## A search over pressure for a target elastic constant C12 in CdSe (zinc blende)

This protocol describes a search for the pressure at which the elastic constant C12 of CdSe (zinc blende) equals 65.4 GPa within 1.0 GPa. All runs use PBEsol in Quantum ESPRESSO. Keep in mind that calculations are possible at 0, 1, 2, 3 and 4 GPa and at no other settings.

We start at 1 GPa and obtain 51.3 GPa. Too low. To learn the direction, we make a second run at 2 GPa, which yields 56.2 GPa. From a linear estimate through the two most recent runs, the target should lie at about 3.9 GPa. The next run is at 4 GPa, the nearest available setting, and gives 65.8 GPa. That is close enough to the target, and no further run is needed.

All of the runs discussed so far are gathered below, in the order in which they were made.

| pressure (GPa) | C12 (GPa) |
|---|---|
| 1 | 51.3 |
| 2 | 56.2 |
| 4 | 65.8 |